# Finding the share of N replaced by C that gives ScN (rock salt) a chosen bulk modulus

We look for the share of N replaced by C at which the bulk modulus of ScN (rock salt) reaches 189.1 GPa within 3.0 GPa, and answer this with r2SCAN+D3(BJ) calculations in the unnamed plane-wave code. Only the settings 0, 25, 50, 75 and 100 % are open to calculation.

The first run, at 0 %, gives 218.5 GPa. A first result above the target at the outermost setting leaves only one direction open. The search therefore turns to 50 % and finds 188.0 GPa. The result meets the target within the tolerance, and the search stops after two runs.